Calculations with G0W0@LDA in ABINIT are used to find the biaxial strain in the (001) plane at which the band gap of NaLiO (P4/nmm) equals 6.166 eV to within 0.010 eV. Prior to these calculations, all structures had been relaxed with PBEsol. Runs can only be made at the following settings: -2.4, -1.6, -0.8 and 0 %.

A first run at 0 % gives a value of 5.964 eV.

Setting −1.6 % was chosen next. The first run, at the end of the available range, had given a value below the target, which leaves only settings on one side. The run with −1.6 % gives 6.103 eV.

A straight line through the last two runs reaches the target at about −2.33 %. The nearest available setting, −2.4 %, gives 6.167 eV.

This agrees with the target within tolerance, which ends the search.